## A wanted ionisation energy for SiC (wurtzite), reached by changing the thickness of a hydrogen-capped film with (10-10) faces

Goal: the thickness of a hydrogen-capped film with (10-10) faces at which the ionisation energy of SiC (wurtzite) reaches 5.171 eV, within 0.007 eV. Calculations use rSCAN in VASP. Relaxation of the structures preceded these runs and used r2SCAN. The choice is limited to 5.4, 8, 10.7 and 13.4 Å. Runs at other settings are not possible.

Run 1, at 13.4 Å: 5.154 eV. An extreme setting was used for the first run. The value it gave was too low. The search can only move one way from there. 10.7 Å came next. It gave 5.171 eV. This is close enough. The search is complete after two runs.